This search looked for a crystal among 10 films that contain zinc with a work function of 3.4 eV, within 0.1 eV. The work function was computed one candidate at a time, with PBE in VASP 6.6.1.

Earlier calculations had given the mean nearest-neighbour distance for each candidate, as shown in the following table.

```
candidate         crystal structure                     film  mean nearest-neighbour distance (Å)
Zn2Cu5Au3(110)                    –  10 Å, Zn at the surface                                 2.64
Zn2TeO(110)                       –    9 Å, O at the surface                                 2.18
Zn2Al5(100)                    C2/m                    9.4 Å                                 2.74
Zn2CuAg(110)                 P4/mmm                    6.4 Å                                 2.60
La3ZnAl2Ga3(100)                  –  13 Å, Zn at the surface                                 2.85
LiZnSb(10-10)                P6_3mc                    3.9 Å                                 2.60
Mg4ZnPd(100)                   C2/m                   10.1 Å                                 2.77
Ca2ZnSn(010)                   Amm2                    4.4 Å                                 2.86
LaZn(110)                 CsCl type                    5.3 Å                                 3.08
ZnPd2Pt2(100)                     –   8 Å, Zn at the surface                                 2.64
```

Among films that contain zinc, a larger mean nearest-neighbour distance had mostly come with a smaller work function in earlier results, so this trend was followed when picking candidates.

1. The first calculation was for Ca2ZnSn(010), and the result was 2.3 eV.
2. Because the result was too low, the search turned to a smaller mean nearest-neighbour distance. Zn2CuAg(110), with a mean nearest-neighbour distance of 2.60 Å, gave 4.4 eV.
3. From a straight line through the last two results, the target corresponded to a mean nearest-neighbour distance of about 2.72 Å. Among the candidates left, Zn2Al5(100) was nearest at 2.74 Å. Its result was 4.0 eV.
4. The last two results, joined by a straight line, pointed to a mean nearest-neighbour distance of about 2.95 Å. The next candidate was therefore La3ZnAl2Ga3(100), with 2.85 Å, and it gave 3.1 eV.
5. A linear estimate from the last two results placed the target at a mean nearest-neighbour distance of about 2.81 Å. The nearest candidate left was Mg4ZnPd(100) (2.77 Å), which gave 3.4 eV.

Since this was close enough to 3.4 eV, this crystal was the one looked for and the search ended after five runs.